# Which thickness of a film with (10-10) faces gives ZnSe (wurtzite) the minimum direct gap we want?

The goal is to find the thickness of a film with (10-10) faces that brings the minimum direct gap of ZnSe (wurtzite) to 1.800 eV, with a tolerance of 0.040 eV. Each run is an LDA calculation in PySCF 2.15.1. Before these calculations, all structures were relaxed with PBEsol. The settings you can choose from are 3.4, 6.9, 10.3 and 13.8 Å, and nothing in between can be run.

At 13.8 Å, the first calculation gives 1.528 eV. With 10.3 Å, the next run gives 1.641 eV. This is the only direction left, because the first run used the last setting at one end of the range and its value was too low. The last step went the right way but not far enough, so we go on to 3.4 Å. It gives 2.306 eV. With the target bracketed by 3.4 Å and 10.3 Å, the next setting is 6.9 Å. It gives 1.822 eV. We are within the tolerance now, so the search stops here after four runs.